# Share of Ir replaced by Rh as a control on the entropy at 298 K of AlIr (CsCl type)

Which share of Ir replaced by Rh gives AlIr (CsCl type) an entropy at 298 K of 25.37 J/(K·mol of atoms), within 0.10 J/(K·mol of atoms)? We answer this with PET-OMAD-S calculations in UPET. We treat the settings as a discrete list: 0, 25, 50, 75 and 100 %. A run at any value outside this list is not possible.

The first run, at 25 %, gives 26.73 J/(K·mol of atoms). Too high. With only one run we lack a direction, so we calculate at 75 % and find 25.78 J/(K·mol of atoms).

A linear estimate from the last two runs points to about 97 %. We run at 100 %, the closest setting we have, and get 25.34 J/(K·mol of atoms). This is within the tolerance, so the search stops here.